Target: a band gap on the k-point mesh of 4.09 eV, within 0.20 eV, for one of 12 crystals that contain aluminium. Calculations are done one at a time with PBE+U in VASP. A gap below 0.1 eV counts as zero. Known volume per atom values for the candidates, from earlier calculations:

| candidate | volume per atom (Å³) |
|---|---|
| AlTl2CoF7 (Imma) | 15.3 |
| RbMnAlF6 (Imma) | 15.4 |
| CrAlCd2O5 (Ima2) | 12.0 |
| Eu2Mn5Al12 (R-3m) | 16.8 |
| Ba2MnAlO5 (Imma) | 14.8 |
| Na2MnAlF7 (Imma) | 13.2 |
| Al3Co5O9F (Pm) | 11.9 |
| Cr3AlFe2O8 (C2) | 10.8 |
| SrV2Al2O7 (P1) | 14.3 |
| GdAl8Cu4 (I4/mmm) | 15.5 |
| Eu4ErAl18Rh6 (F-43m) | 19.9 |
| Eu3Al7Pt2 (R-3m) | 20.9 |

Guide for the choice: in earlier results for crystals that contain aluminium, a larger volume per atom mostly comes with a smaller band gap on the k-point mesh. Run 1 is AlTl2CoF7. Result: 3.22 eV. The result is below target. Next comes Na2MnAlF7, whose volume per atom is smaller at 13.2 Å³, and it gives 3.89 eV. This crystal fits the target, and the search ends after two runs.